The aim is a mean nearest-neighbour distance of 2.1088 Å for WMoC2 (P-6m2), within 0.0020 Å, by changing the thickness of a film with (11-20) faces. Each setting was calculated with PET-MAD-S 1.6, using UPET. Since the calculations can only be done at 4.3, 5.8, 7.2 and 8.7 Å, the question really comes down to which of these settings gets closest.

A first run at 5.8 Å gives 2.0793 Å. The value is too low, but a single run cannot show which way the setting should change. A second run at 7.2 Å gives 2.1086 Å. Since this is within the tolerance, the search is finished, with two runs in total.